The question is which of 14 crystals of three elements has a density of 4.036 g/cm³, within 0.400 g/cm³. Candidates were calculated one after another with PBE using CP2K.

Known values of mean atomic mass for the candidates are given in the table.

\begin{tabular}{lrr}
\hline
candidate & structure & mean atomic mass (u) \\
\hline
HgSnSe2 & R-3m & 119 \\
ZnSiSb2 & R3m & 84 \\
Pt4SiGe3 & Pm & 128 \\
TaNbN2 & Cm & 75 \\
ZnCd3S4 & P-4m2 & 66 \\
Y2GaN3 & Cm & 48 \\
GeSnS4 & Cmmm & 53 \\
HfTiO4 & P-3m1 & 48 \\
TaCo2Ir & P4/mmm & 123 \\
AlW2N3 & P-6m2 & 73 \\
Al5CuPt2 & Pm & 74 \\
Si2SnC3 & P3m1 & 35 \\
Mg2GeO4 & P-3m1 & 26 \\
TiInN2 & P4/nmm & 48 \\
\hline
\end{tabular}

For crystals of three elements, earlier results indicate that the density is mostly higher where the mean atomic mass is higher. This was taken into account when the candidates were chosen.

For ZnCd3S4, the first candidate, the calculation gave 4.465 g/cm³. This result is too high, so a candidate with a lower mean atomic mass was taken next: GeSnS4, with a mean atomic mass of 53 u. It gave 3.913 g/cm³. With this, the sought crystal was found after two runs in total.